A search was made among 14 crystals that contain nickel for a density of 14.6 g/cm³, within 0.3 g/cm³, with each candidate calculated in turn using r2SCAN in the unnamed plane-wave code.

The candidates are listed below together with their mean atomic mass, which was known in advance.

| candidate | mean atomic mass (u) |
|---|---|
| Al2Ni5Pd (I4/mmm) | 56.7 |
| La2NiSiSe6 (P4/mmm) | 83.8 |
| NbNi3 (P6_3/mmc) | 67.2 |
| ZrNi6Si3Ge3 (P-6m2) | 57.3 |
| TaAlNiIr (P4mm) | 114.7 |
| Ti2NiMo (Heusler) | 62.6 |
| Ni3Ir5Ge4 (Pmm2) | 119.0 |
| Ga4Ni (I4/mmm) | 67.5 |
| NiCu2Pd3Sn2 (Pmmm) | 92.8 |
| Ni4Si3Ge (Pm) | 49.0 |
| NiPdGe (P4/nmm) | 79.2 |
| Mn2Ni3Ir3 (P4mm) | 107.8 |
| Ga2Ni6B (P-62m) | 55.8 |
| TiGaNi (P-62m) | 58.8 |

Earlier results for crystals that contain nickel showed that those with a higher mean atomic mass mostly had a higher density, and this guided the choice of candidates.

The search began with TiGaNi, which gave a density of 7.2 g/cm³. Being too low, the result led to the choice of Ni3Ir5Ge4, a crystal with a higher mean atomic mass of 119.0 u, which yielded 14.6 g/cm³. The value agreed with the target of 14.6 g/cm³, so this crystal was taken as the one sought.